Matching a target mean nearest-neighbour distance among crystals that contain mercury

The aim is to find, among 16 crystals that contain mercury, one with a mean nearest-neighbour distance of 2.5686 Å, to within 0.0200 Å. Candidates are calculated one after another with PBEsol, using VASP 6.6.1. We already have the mean atomic mass for all candidates, as listed here.

```
candidate,structure,mean atomic mass (u)
SrHg2As2,I4/mmm,127.7
Na6HgSn2,C2/m,64.0
Hg4SnTeS4,R3m,117.7
RbK3Hg2O4,Amm2,66.8
Cd4Hg4TeSe4S3,R3m,112.0
Cd5HgSe2S4,P3m1,87.4
Cd4Hg3Te6Se,Cm,135.4
CdHg3Te3S,R3m,141.1
MgZnHg2Se4,Pmm2,100.8
ZnHg,WC type,133.0
Zn7HgTe8,Pm,104.9
Nd2HgSiO6,P4/mmm,61.3
Cd3HgS4,P-4m2,83.3
HgMo4Pb,C2/m,131.9
ZnCdHg4Se6,Cm,121.2
Mg2Hg4Te3S3,P3m1,110.8
```

The choice is guided by a trend seen earlier for crystals that contain mercury. Those with a higher mean atomic mass mostly show a larger mean nearest-neighbour distance.

1. We start with Hg4SnTeS4. Its mean nearest-neighbour distance comes out as 2.7426 Å.
2. Since the value lies above the target, we take MgZnHg2Se4, whose mean atomic mass is lower at 100.8 u. Its result is 2.5610 Å.

That matches the target 2.5686 Å within the tolerance, and the search ends after two runs.